The question here is which of 11 gold-doped crystals reaches a change in volume per atom of −0.6 %, give or take 0.1 %. We calculated the change in volume per atom one candidate at a time, using r2SCAN+D3(BJ) in the unnamed plane-wave code. Here are the distances to the site's neighbours of all the candidates, as found in earlier calculations.

| candidate | crystal structure | defect | mean distance to neighbours (Å) |
|---|---|---|---|
| In2Ag | I4/mcm | Au-doped, cell of 24 atoms | 2.911 |
| ZnO | wurtzite | Au-doped, cell of 36 atoms | 2.235 |
| ZrO2 | P2_1/c | Au-doped, cell of 24 atoms | 2.218 |
| ZnGa2S4 | P-42m | Au-doped, cell of 28 atoms | 2.439 |
| ZnCdSi2As4 | I-4 | Au-doped, cell of 64 atoms | 2.524 |
| ZnHgS2 | P6_3mc | Au-doped, cell of 32 atoms | 2.449 |
| Sb2Te3 | R-3m | Au-doped, cell of 35 atoms | 2.952 |
| SiC | zinc blende | Au-doped, cell of 54 atoms | 2.114 |
| MgGeO3 | R-3 | Au-doped, cell of 40 atoms | 2.268 |
| BeCdHgSe3 | P3m1 | Au-doped, cell of 24 atoms | 2.562 |
| TiSe2 | CdI2 type | Au-doped, cell of 27 atoms | 2.619 |

To pick candidates, we used a trend from earlier results for gold-doped crystals. There, a larger distance to the site's neighbours mostly comes with a smaller change in volume per atom.

We started with Au-doped ZnO, which gives 1.5 %. This is higher than we want, so we went to Au-doped TiSe2, whose distance to the site's neighbours of 2.619 Å is larger. We get 0.4 %. Since this is too high, the next candidate should have a larger distance to the site's neighbours. We chose Au-doped In2Ag (2.911 Å) and got −0.1 %. The value is above the target, so we picked Au-doped Sb2Te3, which has a larger distance to the site's neighbours (2.952 Å). Its result is −2.5 %. So the search stops here. To reach the target of −0.6 %, the distance to the site's neighbours would need to lie between 2.911 Å and 2.952 Å, judging from our results and the rule behind the search. None of the untried candidates has a distance to the site's neighbours in that window. The nearest result came from Au-doped In2Ag, at −0.1 %.